Our question is simple to state: what share of Sn replaced by Si brings the lattice parameter a of Ti4PdPt3Sn4 (P-43m) to 6.02 Å, to within 0.02 Å? Calculations with PBEsol in GPAW will tell us. Runs are available at 0, 25, 50, 75 and 100 % and at no other settings.

A first calculation at 0 % yields 6.15 Å. The value from the first run, made at the end of the range, is too high. The remaining settings all lie on one side, so 25 % comes next. It yields 6.07 Å. From a linear estimate through the last two runs we get about 41 %, so we run at the nearest available setting, 50 %. It gives 5.99 Å. The search ends without a match. The settings 25 % and 50 % sit next to each other, and the target of 6.02 Å falls between their results, yet both miss the tolerance. Of the two, 50 % comes closest with 5.99 Å. If we draw a straight line between the two results, it meets the target at roughly 41 %.